Which of 13 crystals of four elements comes to a maximum zone-centre phonon frequency without LO shift of 218 cm⁻¹, within 20 cm⁻¹, was determined through successive MACE-MPA-0 calculations in MACE 0.3.16, one candidate per run. Earlier calculations give the mean nearest-neighbour distance for each candidate, as shown below.

```
candidate	structure	mean nearest-neighbour distance (Å)
HfSiGe2O8	Cmmm	1.88
Hf2Mo2CN	Cmmm	2.15
Mg2ZrTiO6	R3	1.99
GaIn3SbAs3	Amm2	2.65
PtIrSiGe	Pmc2_1	2.45
Ba2ZrSnS6	P4/mmm	2.73
SrNb2Pb3O9	P-3m1	2.15
AlGa3SbP3	P3m1	2.42
Zr3NbC2N2	R-3m	2.29
BaPdS2O	Cmcm	2.21
Zn2CdCu2O5	R3m	2.01
FeCoNiPt	P4mm	2.48
La2ScTiO6	Fm-3m	2.14
```

In earlier results for crystals of four elements, the maximum zone-centre phonon frequency without LO shift mostly falls as the mean nearest-neighbour distance rises, and this relation guided which candidate came next.

The initial candidate, Hf2Mo2CN, has a calculated maximum zone-centre phonon frequency without LO shift of 602 cm⁻¹. The result lies above the target, and the search moves to a larger mean nearest-neighbour distance. For GaIn3SbAs3 (2.65 Å) the calculation yields 207 cm⁻¹. Its result meets the target of 218 cm⁻¹ within the tolerance, which identifies it as the crystal sought.